## Screening crystals that contain vanadium by formation energy

This search runs through 15 crystals that contain vanadium one by one. It stops at a formation energy of -0.456 eV/atom, within 0.040 eV/atom. All calculations use PET-OMat-S in UPET. Earlier calculations supply the mean nearest-neighbour distance for each candidate. The table below gives them.

<table>
<tr><th>candidate</th><th>structure</th><th>mean nearest-neighbour distance (Å)</th></tr>
<tr><td>ScVSi4</td><td>F222</td><td>2.5512</td></tr>
<tr><td>Ta2VMo3</td><td>P4/mmm</td><td>2.7401</td></tr>
<tr><td>VSi2</td><td>P6_422</td><td>2.4905</td></tr>
<tr><td>NbVCrN3</td><td>P-62m</td><td>1.9437</td></tr>
<tr><td>ZrVCo4Si4</td><td>C2/m</td><td>2.3288</td></tr>
<tr><td>HfV3</td><td>P4/mmm</td><td>2.6576</td></tr>
<tr><td>TiVSi2Ge2</td><td>C2</td><td>2.5538</td></tr>
<tr><td>Ta2V3CN4</td><td>P3m1</td><td>2.1189</td></tr>
<tr><td>VRuSi</td><td>half-Heusler</td><td>2.4729</td></tr>
<tr><td>TiVN2</td><td>P4/mmm</td><td>2.0951</td></tr>
<tr><td>VCo2</td><td>CdI2 type</td><td>2.4878</td></tr>
<tr><td>Ti3VWC5</td><td>R3m</td><td>2.1444</td></tr>
<tr><td>Nb3VP4</td><td>Pmm2</td><td>2.4879</td></tr>
<tr><td>Ti5VC4</td><td>P-3m1</td><td>2.0847</td></tr>
<tr><td>VNiIr2Si4</td><td>P4/mmm</td><td>2.5211</td></tr>
</table>

Earlier results for crystals that contain vanadium show a trend. Those with a larger mean nearest-neighbour distance mostly have a higher formation energy. This guides the choice.

The opening candidate, Nb3VP4, yields -0.913 eV/atom.

Too low. HfV3, with a larger mean nearest-neighbour distance of 2.6576 Å, comes next. It yields 0.084 eV/atom.

Linear estimate for the mean nearest-neighbour distance: about 2.5657 Å. Nearest remaining candidate: TiVSi2Ge2, at 2.5538 Å. Result: -0.371 eV/atom.

A straight line through the last two results points to a mean nearest-neighbour distance of roughly 2.5344 Å. Among those left, VNiIr2Si4 is nearest with 2.5211 Å. Its result is -0.350 eV/atom.

Against expectation, VNiIr2Si4 moved the result away from the target. The mean nearest-neighbour distance does not explain everything. As the result is too high, the search moves to a smaller mean nearest-neighbour distance and takes VSi2 (2.4905 Å), which comes out at -0.482 eV/atom.

The result matches -0.456 eV/atom. This crystal is the answer.